Which of 15 crystals of two elements attains a volume per atom of 24.3 Å³, within a tolerance of 0.9 Å³? Candidates are calculated in turn, at the rev-vdW-DF2 level in VASP 6.6.1.

Each candidate's mean atomic mass is known from the outset and appears in the table that follows.

```
candidate    structure  mean atomic mass (u)
BiI          CsCl type                 167.9
PbF2              Pnma                  81.7
RhTe2        CdI2 type                 119.4
TaSe2             R-3m                 113.0
LaPd3       Cu3Au type                 114.5
MgSc         CsCl type                  34.6
HfS2              R-3m                  80.9
B2O3              R-3c                  13.9
SnSe       zinc blende                  98.8
AsI3              P6_3                 113.9
PbI2              R-3m                 153.7
Sn6S             P-31c                 106.3
AuO2              Fmmm                  76.3
BiBr              C2/m                 144.4
MgTe              R-3m                  76.0
```

Which candidate to try is decided with reference to crystals of two elements, for which earlier work shows that a higher mean atomic mass is mostly accompanied by a larger volume per atom.

First in line is LaPd3, with a calculated volume per atom of 18.5 Å³. The next candidate, PbI2, has a higher mean atomic mass, namely 153.7 u, since the last result was too low. Its value is 42.7 Å³. Joining the last two results by a straight line suggests a mean atomic mass near 123.9 u. Among those left, RhTe2 (119.4 u) is the nearest and gives 24.1 Å³. This crystal therefore meets the requirement, and the search is complete.